## Finding the biaxial strain in the (0001) plane that gives W2MoN3 (R3) a target density

The task is to find the biaxial strain in the (0001) plane at which W2MoN3 (R3) has a density of 12.341 g/cm³, to within 0.020 g/cm³. The density is calculated with PBEsol in VASP 6.6.1. Keep in mind that the crystal can be computed at -1.6, -0.8, 0, +0.8 and +1.6 % only.

At 0 %, the first calculation gives 12.092 g/cm³. It is known that stretching a crystal usually lowers its density. Since the value so far is too low, this points the search toward -0.8 %, and that setting gives 12.213 g/cm³. From a straight line through the two latest points, the target should be near -1.65 %. At -1.6 %, the nearest possible setting, we get 12.340 g/cm³. This is within the tolerance of the target, so the search ends here.

Every calculation mentioned above appears in the table below, listed in the order it was run.

```
strain (%)  density (g/cm³)
0                    12.092
-0.8                 12.213
-1.6                 12.340
```